**The minimum direct gap as a selection criterion for crystals that contain chlorine**

This experiment searches 11 crystals that contain chlorine for a minimum direct gap of 4.22 eV, allowing 0.10 eV either way. Each candidate is calculated separately with PBE, using CP2K. The following values of mean nearest-neighbour distance come from earlier calculations on the candidates.

```
candidate             mean nearest-neighbour distance (Å)
PtPbCl6 (R-3m)                                     2.4316
GaCuPCl (I2_12_12_1)                               2.3302
Cs2AgBiCl6 (Fm-3m)                                 2.9736
Os2P2NCl (Pc)                                      2.1205
Cs4Br3Cl (Cmmm)                                    3.7612
PbBiClO2 (Cmcm)                                    2.5303
CsLiICl (R3m)                                      3.1148
CsCu2Cl3 (Cmcm)                                    2.5566
K2ICl (R-3m)                                       3.3306
Cs2SnPbCl6 (P4/mmm)                                3.0760
Cs5ICl4 (P4/mmm)                                   3.5719
```

In earlier results for crystals that contain chlorine, those with a larger mean nearest-neighbour distance mostly also had a larger minimum direct gap. This trend is used to decide which candidate to try next.

We start with K2ICl. Its minimum direct gap comes out as 3.73 eV.

The result lies below the target, which points to a larger mean nearest-neighbour distance. The next candidate is Cs5ICl4, with 3.5719 Å, and it gives 4.11 eV.

The straight line through the two latest results reaches the target at a mean nearest-neighbour distance near 3.6417 Å, so Cs4Br3Cl, at 3.7612 Å the nearest remaining choice, is calculated next. It gives 4.25 eV.

That is within the tolerance, so this is the crystal the search was meant to find.